Selecting from crystals that contain lutetium by formation energy

Which of these 10 crystals that contain lutetium has a formation energy of -1.11 eV/atom, within 0.10 eV/atom? We calculate the formation energy with PBEsol in SIESTA 5.4.2, one candidate at a time. From earlier calculations we already know the mean nearest-neighbour distance of every candidate. These values are collected in the following table.

\begin{tabular}{lr}
\hline
candidate & mean nearest-neighbour distance (Å) \\
\hline
LuTe (rock salt) & 2.98 \\
BaLu2Zr (P-6m2) & 3.26 \\
Sr2LuVO6 (P4/mmm) & 2.11 \\
Lu2CuO4 (I4/mmm) & 2.07 \\
LuCu4Pt (F-43m) & 2.57 \\
Lu4O (Pm-3m) & 2.56 \\
LuYO3 (P3m1) & 2.24 \\
Lu4GeSnTe2 (I-4) & 2.78 \\
Lu2ZnS4 (spinel) & 2.46 \\
RbLuS2 (R-3m) & 2.84 \\
\hline
\end{tabular}

The search is guided by a trend seen in earlier results for crystals that contain lutetium, where a larger mean nearest-neighbour distance mostly goes with a higher formation energy.

1. For LuCu4Pt, our first candidate, the calculation gives -0.43 eV/atom.
2. The result is above the target, so the next candidate should have a smaller mean nearest-neighbour distance. We take Lu2ZnS4, whose mean nearest-neighbour distance is 2.46 Å, and get -1.70 eV/atom.
3. Drawing a straight line through the two latest results, we expect the target at a mean nearest-neighbour distance of about 2.51 Å. We take Lu4O, at 2.56 Å, and obtain -1.17 eV/atom.

The calculation for Lu4O gives -1.17 eV/atom, which meets the target. In all, the search took three runs.